# Tuning the volume per atom of WSi2 (I4/mmm) by biaxial strain in the (110) plane

For WSi2 (I4/mmm), the question was at which biaxial strain in the (110) plane its volume per atom would equal 13.8 Å³, to within 0.1 Å³. Runs with r2SCAN in the unnamed code were made to answer it. Only the settings -3, -1.5, 0, +1.5 and +3 % were available for the runs.

The first run, at 0 %, gave 13.4 Å³.

The value so far was too low. Since stretching a crystal usually gives it more volume, the next run used +3 %, which gave 14.1 Å³.

A linear estimate from the last two runs put the target at about +1.7 %, so the next run was made at the nearest available setting, +1.5 %. It gave 13.8 Å³.

Since this fell within the tolerance, the search stopped after three runs.